This search looks among 14 films with (100) faces that contain fluorine for one with an ionisation energy of 5.102 eV, within 0.200 eV. Candidates are calculated one by one with HSE06@PBE in GPAW. Relaxation of the structures was done earlier, with PBEsol.

We start from known values of the band gap. Earlier calculations give them for all candidates, as listed below.

| candidate | crystal structure | film | band gap (eV) |
|---|---|---|---|
| CaHgF4(100) | Cmmm | 10.9 Å | 3.86 |
| PdF4(100) | I4_1md | 6.6 Å | 1.32 |
| PbBrF(100) | P4/nmm | 4.1 Å | 4.45 |
| BaIF(100) | P4/nmm | 6.9 Å | 4.09 |
| CsHF2(100) | I4/mcm | 9.2 Å | 8.34 |
| PbClF(100) | P4/nmm | 4.1 Å | 4.84 |
| Mg3H2Cl2F2(100) | – | 7 Å, F at the surface | 5.95 |
| ZnPbPF(100) | P4/nmm | 4.0 Å | 2.24 |
| SrBrF(100) | P4/nmm | 6.3 Å | 4.92 |
| BaCdPF(100) | P4/nmm | 4.3 Å | 1.53 |
| SrCdSbF(100) | P4/nmm | 6.6 Å | 0.61 |
| SrCa2F6(100) | I4/mmm | 3.9 Å | 7.94 |
| BaZnAsF(100) | P4/nmm | 6.3 Å | 1.26 |
| SrZnNF(100) | P4/nmm | 7.3 Å | 2.10 |

For films with (100) faces that contain fluorine, earlier results link the band gap and the ionisation energy. A larger band gap mostly means a higher ionisation energy. The choice of candidates follows this rule.

We start with CsHF2(100), which gives 9.227 eV.

The result is above the target. The next choice is CaHgF4(100), with a smaller band gap of 3.86 eV. It gives 9.379 eV.

The result for CaHgF4(100) moved away from the target, against the rule of thumb. So the band gap is not all that counts. The search goes on. Since the value is too high, we move to a smaller band gap. The candidate is SrCdSbF(100) (0.61 eV), which gives 3.400 eV.

Joining the last two results by a straight line points to a band gap near 1.54 eV. BaCdPF(100) is nearest among those left, with 1.53 eV, and gives 4.107 eV.

The last two results, on a straight line, put the target near 2.82 eV in band gap. The nearest remaining candidate, ZnPbPF(100) (2.24 eV), gives 4.964 eV.

This crystal is the one we looked for. The search ends here.